We sought, among 11 point defects in crystals that contain beryllium, a crystal with a change in volume per atom of 8.498 %, within 0.200 %. The change in volume per atom was calculated for one candidate at a time with PBE in the unnamed code.

Each candidate's distance to the site's neighbours is already known from earlier calculations, and the values are tabulated as follows.

| candidate | crystal structure | defect | mean distance to neighbours (Å) |
|---|---|---|---|
| BeF2 | P3_121 | 11.1% Li | 1.8548 |
| BeCdTeSe | P3m1 | Sb-doped, cell of 36 atoms | 2.5622 |
| Zn3Be2Te3Se2 | R3m | Bi-doped, cell of 30 atoms | 2.6474 |
| MgBe8CdCu2 | P-4m2 | Pd-doped, cell of 48 atoms | 2.6446 |
| Be2Al3GaO8 | Pm | Cd-doped, cell of 42 atoms | 2.1099 |
| YNbBe2SiGe | P3m1 | 11.1% Sb | 2.3277 |
| Be3CuO4 | Amm2 | Cl-doped, cell of 32 atoms | 2.1697 |
| BeCdSn2P4 | I-4 | In-doped, cell of 32 atoms | 2.5590 |
| MgBe3O4 | I-42m | Cu-doped, cell of 64 atoms | 1.9361 |
| Ca2Be4As3P | Cm | Si-doped, cell of 50 atoms | 2.2778 |
| BaBe3O4 | P-62c | Cl-doped, cell of 64 atoms | 2.0879 |

Among point defects in crystals that contain beryllium, a larger distance to the site's neighbours has in earlier results mostly gone with a smaller change in volume per atom. The selection of candidates was guided accordingly.

The first calculation, for Pd-doped MgBe8CdCu2, yields a change in volume per atom of 0.414 %. The value lies below the target. The next candidate, BeF2 with 11.1% Li, has a smaller distance to the site's neighbours of 1.8548 Å and yields 8.461 %. This is the crystal sought, identified after two runs.